# Search over biaxial strain in the (001) plane for a target density of TiN (rock salt)

This search looks for the biaxial strain in the (001) plane at which TiN (rock salt) reaches a density of 5.46 g/cm³, within 0.02 g/cm³. I ran the calculations with PET-OMAD-S in UPET 0.3.1. Only the settings -2, -1, 0, +1 and +2 % are open to me for calculations.

Starting point: 0 %, result 5.54 g/cm³. So far the result is too high. It is known that stretching a crystal usually lowers its density. On that basis I continued with +2 %, which gave 5.37 g/cm³.

From a straight line through the last two runs I expected the target near +0.9 %. The run at +1 %, the nearest setting, gave 5.45 g/cm³. The result lies within the tolerance of the target, so no further runs are needed.